This section describes a search among 14 crystals of three elements for a Debye temperature of 172.55 K, within a tolerance of 10.00 K. Each candidate was calculated in turn with PBEsol as implemented in the unnamed code.

Below, the candidates are listed together with their mean nearest-neighbour distance from earlier calculations.

```
candidate	structure	mean nearest-neighbour distance (Å)
KLuTe2	R-3m	3.13
TaNi2Si2	I4/mmm	2.33
MgCd2O3	P3m1	2.08
KDyTe2	R-3m	3.17
Li2ZrF6	P-31m	2.02
In4Sb3P	P-43m	2.68
MgCdO2	P4/nmm	2.12
In3AsN2	I-4m2	2.26
Pb2SeS	P4/nmm	2.96
GaIn5Sb6	P3m1	2.78
Al2AsP	P-6m2	2.55
Ti3Cu2Mo	P-3m1	2.64
ThZr2O6	C2/m	2.06
NaTaO3	cubic perovskite	2.14
```

Earlier results for crystals of three elements show that those with a larger mean nearest-neighbour distance mostly have a lower Debye temperature. We use this to guide the choice of candidates.

We started with Pb2SeS, which gives 216.85 K.

Since the result is too high, we moved to a larger mean nearest-neighbour distance and calculated KLuTe2 (3.13 Å), obtaining 187.31 K.

The value lies above the target. A crystal with a larger mean nearest-neighbour distance is therefore next: KDyTe2, whose mean nearest-neighbour distance is 3.17 Å. It gives 171.33 K.

This crystal is the one we were looking for, and the search ends here.